We ask which of 13 crystals of four elements has a bulk modulus of 212 GPa, within 7 GPa. The bulk modulus is calculated with PBE in the unnamed plane-wave code, one candidate at a time.

As a starting point, the following table gives the mean nearest-neighbour distance of each candidate, taken from earlier calculations.

| candidate | mean nearest-neighbour distance (Å) |
|---|---|
| Sr2ZrVO6 (P4/mmm) | 2.14 |
| GeSnPbC (Pmm2) | 2.39 |
| Ag4GeCS6 (Cm) | 2.13 |
| HfTiSi2O8 (I-4m2) | 1.71 |
| Sn4Te2SeS (P2/m) | 3.04 |
| HfVWC3 (P3m1) | 2.17 |
| Al5In3As2P6 (C2) | 2.44 |
| LiIn2CuS4 (I-4) | 2.39 |
| SiGe2SnO8 (P2/m) | 1.88 |
| Ti2Mo2CN (I-4m2) | 2.03 |
| GaInBiP (R3m) | 2.54 |
| Si2Ge2SnC (P3m1) | 2.30 |
| In2CuAg4Pd (Pmm2) | 2.84 |

Earlier results for crystals of four elements show that those with a larger mean nearest-neighbour distance mostly have a lower bulk modulus. This trend guides the choice among the candidates. For GeSnPbC, the first candidate, the calculated bulk modulus is 52 GPa. This is too low, so a crystal with a smaller mean nearest-neighbour distance is chosen next: HfTiSi2O8, with a mean nearest-neighbour distance of 1.71 Å. It gives 210 GPa. The search thus ends with this crystal, which matches the target of 212 GPa within the tolerance. In total it took two runs.